The search for a specified net spin moment per atom among films that contain zinc

The task is to find, among 8 films that contain zinc, a crystal whose net spin moment per atom is 1.198 μB, with a tolerance of 0.040 μB. Each candidate is calculated in turn using LDA in CP2K. Before these calculations, the structures were relaxed with PBEsol.

Previous calculations provide the density of states near the Fermi level of each candidate, and the table below gathers them together.

```
candidate        crystal structure                    film  DOS within 0.2 eV of the Fermi level (states/eV per atom)
MgMn2ZnGe2(100)                  –  8 Å, Zn at the surface                                                      0.660
Zn2NiO3(110)                     –  9 Å, Ni at the surface                                                      0.405
Mn2ZnS3(001)                  Immm                  21.4 Å                                                      0.484
ZnCrTe2(11-20)                R-3m                   7.9 Å                                                      0.425
Zn2FeO3(110)                     –  9 Å, Fe at the surface                                                      0.427
Mn2ZnAl(110)                P4/mmm                   3.8 Å                                                      0.994
MnZnSe2(10-10)               P-3m1                   9.8 Å                                                      0.221
MnZn(110)                CsCl type                   4.2 Å                                                      1.446
```

Since earlier results for films that contain zinc show the net spin moment per atom mostly to be larger when the density of states near the Fermi level is higher, the candidates are chosen with this in mind. Starting with Mn2ZnS3(001), we obtain a net spin moment per atom of 1.486 μB. That is too high, so the next candidate is a crystal with a lower density of states near the Fermi level: MnZnSe2(10-10), whose density of states near the Fermi level is 0.221 states/eV per atom. It gives 1.213 μB. Since this agrees with 1.198 μB, the crystal sought has been found, after two runs.